Finding the share of P replaced by Sb that gives GaP (zinc blende) a wanted mean nearest-neighbour distance

At which share of P replaced by Sb does the mean nearest-neighbour distance of GaP (zinc blende) reach 2.573 Å, within 0.010 Å? We answer this with r2SCAN calculations in the unnamed code. The choice is limited to 0, 12.5, 50, 87.5 and 100 %, the only settings at which runs can be made.

A first run at 0 % gives 2.361 Å. The first result, taken at an end of the range, was too low. That leaves settings on one side only, so we go on with 12.5 %, which yields 2.378 Å.

Closer, but not there yet, so the next run goes on to 87.5 %: 2.573 Å. The result is within the tolerance, so no more runs are needed. The search took three runs.